The question here is which of 11 crystals that contain indium has a minimum direct gap of 1.976 eV, within 0.090 eV. The minimum direct gap is calculated one candidate at a time with HSE06 in VASP. The crystal structures used here had been relaxed beforehand with PBEsol. The mean atomic mass of each candidate is already known and is listed in the following table.

| candidate | structure | mean atomic mass (u) |
|---|---|---|
| YInO3 | R32 | 50 |
| Al2In4Sb3As3 | P3m1 | 92 |
| AlGaInP3 | Pmm2 | 51 |
| Al2InN3 | I-4m2 | 35 |
| AlIn3P4 | P3m1 | 62 |
| AlIn2Sb2As | I-4m2 | 96 |
| Y4Sc3InN8 | P2/m | 45 |
| Lu3InN4 | P4/mmm | 87 |
| LaScIn2O6 | P-6m2 | 51 |
| Al2InAs3 | P3m1 | 66 |
| Al2GaInSbAs3 | P2_1 | 73 |

The choice of candidates is guided by earlier results for crystals that contain indium, in which a higher mean atomic mass mostly came with a smaller minimum direct gap. A first calculation, for LaScIn2O6, yields 3.012 eV. This is too high, so a crystal with a higher mean atomic mass is next: Al2InAs3, whose mean atomic mass is 66 u. It gives 1.688 eV. Following a straight line through the last two results, the target should lie near a mean atomic mass of 63 u. The closest remaining candidate, AlIn3P4 at 62 u, gives 1.983 eV. AlIn3P4 meets the target with 1.983 eV.